Search over biaxial strain in the (0001) plane for a target density in MoSe2 (P6_3/mmc)

At which biaxial strain in the (0001) plane does the density of MoSe2 (P6_3/mmc) come to 7.425 g/cm³, within 0.020 g/cm³? PET-OMat-S+D3(BJ) calculations in UPET 0.3.1 were used to find out. Runs were restricted to -3, -2, -1 and 0 %.

The starting point was −1 %. The result was 7.210 g/cm³. It was known that stretching a crystal usually lowers its density. As the current value was too low, the search moved to −2 %, which gave 7.317 g/cm³. A linear estimate from the last two results put the target at about −3.0 %. The run was made at −3 %, the closest setting, and gave 7.425 g/cm³. The search ended at −3 %, where 7.425 g/cm³ met the target. It required three runs in all.